AlOs (CsCl type): setting the lattice parameter a by share of Os replaced by Co

The question is which share of Os replaced by Co brings the lattice parameter a of AlOs (CsCl type) to 2.932 Å, within 0.009 Å. Calculations with PBEsol in VASP answer it. The set of possible settings is limited to 0, 25, 50, 75 and 100 %.

The first run, at 100 %, gives 2.823 Å. The first setting lay at the edge of the range. The resulting value was too low. The search could only continue in one direction. It continued with 50 %. The value there is 2.927 Å. This meets the target of 2.932 Å within the tolerance. The search stops after two runs.